Searching crystals of space group P4_2/mmc for a given band gap

Target: a band gap of 3.362 eV, within 0.100 eV. Candidates: 11 crystals of space group P4_2/mmc. Method: PBEsol in SIESTA, one calculation at a time. From earlier calculations, the formation energy is known for every candidate. It is listed below.

```
candidate   formation energy (eV/atom)
CuO                             -0.608
BaSrZrSnO6                      -2.932
CuSe                             0.080
SrLiN                           -0.786
BaSrZrHfO6                      -3.613
KSrHfBiO6                       -2.384
HfCoNiSi2                       -0.801
BaTiSnPbO6                      -2.417
PdO                             -0.553
BaSrZrPbO6                      -2.629
CuS                             -0.087
```

Earlier results for crystals of space group P4_2/mmc show a trend. Those with a higher formation energy mostly have a smaller band gap. This guides the choice.

1. KSrHfBiO6 is calculated first. It gives 0.378 eV.
2. Too low. Next comes a crystal with a lower formation energy, BaSrZrHfO6 (-3.613 eV/atom). Result: 3.314 eV.

This crystal matches the target 3.362 eV. The search stops after two runs.